For ScTaV2Re2 (Imm2), the pressure is adjusted until the lattice parameter b comes to 5.241 Å, within 0.004 Å. The lattice parameter b is calculated with CHGNet 0.3.0 in the chgnet package. Runs are available only at 0, 4, 8 and 12 GPa.

The first run, at 4 GPa, gives 5.268 Å. So far the result is too high. Because pressure usually shortens the lattice parameters, the search moved to 12 GPa. That run gave 5.228 Å.

The last two runs, joined by a straight line, point to about 9.4 GPa. The next run is at 8 GPa, the nearest setting. It gives 5.249 Å. No available setting reaches 5.241 Å within the tolerance. The bracketing neighbours are 8 GPa and 12 GPa. The closest result is 5.249 Å, from 8 GPa. A straight line through both results crosses the target at roughly 9.5 GPa.